We sought, among 10 crystals of three elements, a crystal with a minimum direct gap of 0.9 eV to within 0.2 eV. Candidates were calculated one after another with HSE06@PBE using GPAW. The crystal structures had previously been relaxed with PBE.

Below, each candidate is listed together with its known mean atomic mass.

| candidate | structure | mean atomic mass (u) |
|---|---|---|
| ZnCd4Se5 | Imm2 | 91.0 |
| Ca2TeSe | R-3m | 71.7 |
| Al2BN3 | Immm | 17.8 |
| LaBiS3 | P3m1 | 88.8 |
| AlGaO3 | Cm | 28.9 |
| Pb2SeS | P4/mmm | 131.4 |
| Al3InN4 | P-6m2 | 31.5 |
| Pb2TeSe | R-3m | 155.2 |
| CsLiBr2 | P4/mmm | 74.9 |
| YAlO3 | Cc | 32.8 |

Among crystals of three elements, a higher mean atomic mass has mostly been found together with a smaller minimum direct gap in earlier results, and the selection of candidates was guided accordingly.

For Al2BN3, the first candidate, the calculation yields 4.7 eV. To lower the result, we selected a crystal with a higher mean atomic mass: ZnCd4Se5, at 91.0 u. Its calculation yields 1.4 eV. Since the result is too high, Pb2SeS, whose mean atomic mass is higher at 131.4 u, was calculated next, giving 0.7 eV. As this value matches the target within the tolerance, the search ends with this crystal, after three runs in total.